# Locating the strain along [110] under uniaxial stress that yields a desired transverse strain for AlSb (zinc blende)

This section locates the strain along [110] under uniaxial stress at which the calculated transverse strain of AlSb (zinc blende) equals 0.221 %, within 0.050 %. All runs use PBE in VASP. Only the settings -1.5, -0.75, +0.75 and +1.5 % are admissible for the calculations.

The search begins at +0.75 %, with a result of -0.236 %.

The value obtained so far is too low. It is known that a crystal that is stretched in one direction usually shrinks across it, so the search moves to -0.75 % and obtains 0.242 %. The result is close enough to the target of 0.221 %, so no further runs are needed.